**Identification of a crystal of prescribed density among crystals of space group Pm-3m that contain hydrogen**

A density of 2.453 g/cm³, within 0.070 g/cm³, was sought among 10 crystals of space group Pm-3m that contain hydrogen by calculating one candidate at a time with PBEsol in Quantum ESPRESSO 7.5. Known values of mean atomic mass for the candidates are given in the table.

```
candidate  mean atomic mass (u)
Cs3RbH4                   61.03
LiNi3H4                   23.38
Na4H3I                    27.74
K4HCl3                    32.97
Rb3KH4                    37.44
K3NaH4                    18.04
Ca3PH3                    22.03
K4HBr3                    49.64
K4HF3                     26.80
Na4H3Cl                   16.30
```

In the search, use was made of the tendency, seen in earlier results for crystals of space group Pm-3m that contain hydrogen, of a higher mean atomic mass to go mostly with a higher density.

First, K4HCl3 was calculated, yielding a density of 1.891 g/cm³.

A crystal with a higher mean atomic mass was needed after this low value, and Rb3KH4, at 37.44 u, was calculated, giving 2.487 g/cm³.

The result matches the target of 2.453 g/cm³, and the search among the crystals was ended.